### HgTe (zinc blende): the thickness of a film with (100) faces needed for a target minimum direct gap

Target: a minimum direct gap of 0.710 eV, within 0.050 eV, for HgTe (zinc blende). Setting varied: thickness of a film with (100) faces. Method: PBE+D3 in CP2K. Before these calculations, all structures had been relaxed with PBEsol. Calculations are available only at 4.6, 6.9, 9.2 and 11.5 Å.

The first run, at 6.9 Å, gives 1.084 eV. One run cannot show the direction for a value above the target. A run at 9.2 Å is added and gives 0.913 eV.

The step helped but did not reach the target. A run further on, at 11.5 Å, yields 0.698 eV. The result lies close enough to 0.710 eV, within the tolerance, and the search is complete.